A search was made among 12 crystals of space group P6_3/mmc for a band gap of 1.68 eV, within 0.07 eV, with each candidate calculated in turn using PBEsol in CP2K 2026.2.

The following table records the formation energy of the candidates, taken from calculations made earlier.

<table>
<tr><th>candidate</th><th>formation energy (eV/atom)</th></tr>
<tr><td>Co2Si</td><td>-0.378</td></tr>
<tr><td>ScIn3C3</td><td>0.564</td></tr>
<tr><td>Na2Se</td><td>-0.926</td></tr>
<tr><td>Li2CO3</td><td>-1.768</td></tr>
<tr><td>Hf2SN2</td><td>-1.997</td></tr>
<tr><td>Ta2Al3Pt</td><td>-0.612</td></tr>
<tr><td>Na2S</td><td>-0.972</td></tr>
<tr><td>Na2Te</td><td>-0.788</td></tr>
<tr><td>AlInS3</td><td>-0.806</td></tr>
<tr><td>LiCdSn</td><td>-0.141</td></tr>
<tr><td>LiNbO2</td><td>-2.486</td></tr>
<tr><td>Ta2AlC</td><td>-0.604</td></tr>
</table>

The choice of candidates was guided by earlier results for crystals of space group P6_3/mmc, in which the band gap was mostly smaller where the formation energy was higher.

For ScIn3C3, the first candidate, the calculated band gap was 0.49 eV.

As the value fell short of the target, the next candidate was Co2Si, whose formation energy was lower at -0.378 eV/atom. The result was 0.00 eV.

The value for Co2Si departed from the target rather than approaching it, indicating that factors other than the formation energy were involved. As the value fell short of the target, the next candidate was Hf2SN2, whose formation energy was lower at -1.997 eV/atom. The result was 0.84 eV.

Being too low, the result led to the choice of LiNbO2, a crystal with a lower formation energy of -2.486 eV/atom, which yielded 1.69 eV.

The value agreed with the target of 1.68 eV, so this crystal was taken as the one sought.